### Which of the crystals of space group I-4 that contain tellurium has the wanted band gap

We look for a band gap of 0.846 eV, within 0.040 eV, among 8 crystals of space group I-4 that contain tellurium. The candidates are calculated one after the other with LDA, run in GPAW. A different method, PBEsol, was used to relax the structures first.

Each candidate comes with a known mean atomic mass, as listed here.

| candidate | mean atomic mass (u) |
|---|---|
| MgZnCd2Te4 | 103 |
| ZnCu2GeTe4 | 97 |
| Cd5Te4Se | 115 |
| Zn5Te4Se | 92 |
| Hg5Te4Se | 159 |
| MgGaInTe4 | 103 |
| MnGaInTe4 | 107 |
| BeTeO4 | 33 |

A trend from earlier results guides the choice. Among crystals of space group I-4 that contain tellurium, those whose mean atomic mass is higher mostly have a band gap that is smaller.

We begin with MnGaInTe4. Its band gap comes out as 0.000 eV. The result falls short of the target. So we look for a lower mean atomic mass and take Zn5Te4Se, with 92 u. Its result is 1.061 eV. The last two results define a straight line. It reaches the target at a mean atomic mass of roughly 95 u, so we take ZnCu2GeTe4, with 97 u. The result is 0.000 eV. The search ends here without a match. Judging by the results so far and the rule that guided the search, the wanted crystal should have a mean atomic mass between 92 u and 97 u. None of the untried candidates falls in that range. The closest result came from Zn5Te4Se, at 1.061 eV.